TiO2 (rutile): share of O replaced by S required for a given mean nearest-neighbour distance

The question was at which share of O replaced by S the mean nearest-neighbour distance of TiO2 (rutile) would be 2.05 Å, with a tolerance of 0.02 Å. It was answered by runs with SevenNet-l3i5 in SevenNet. The runs were restricted to the following settings: 0, 25, 50 and 100 %.

The first run, at 0 %, gave 1.96 Å.
The first run, at an extreme setting, had fallen short of the target. With only one direction open, 50 % came next. Its result was 2.12 Å.
From the last two runs, a linear estimate placed the target at roughly 28 %. The nearest setting available was 25 %, which gave 2.01 Å.
The search ended without a matching setting. Between 25 % and 50 %, which were adjacent, the results bracketed 2.05 Å without either lying within the tolerance. The nearest value, 2.01 Å, belonged to 25 %. A straight line through both results crossed 2.05 Å near 34 %.